# On the biaxial strain in the (0001) plane required for a prescribed volume per atom of LiNO3 (R-3c)

The aim is to identify the biaxial strain in the (0001) plane for which LiNO3 (R-3c) exhibits a volume per atom of 9.804 Å³ within 0.020 Å³. The calculations employ PBEsol as implemented in VASP 6.6.1. Runs could be performed exclusively at 0, +0.8, +1.6 and +2.4 %, and no intermediate settings were considered.

A first calculation is made at 0 %, giving 9.448 Å³. The current value is too low. As stretching a crystal usually gives it more volume, the appropriate next setting is +1.6 %, for which the calculation returned 9.681 Å³. A linear estimate from the last two runs gives about +2.44 %. The nearest setting that can be used is +2.4 %, yielding 9.800 Å³. The result agrees with the target of 9.804 Å³ within the tolerance, which concludes the search.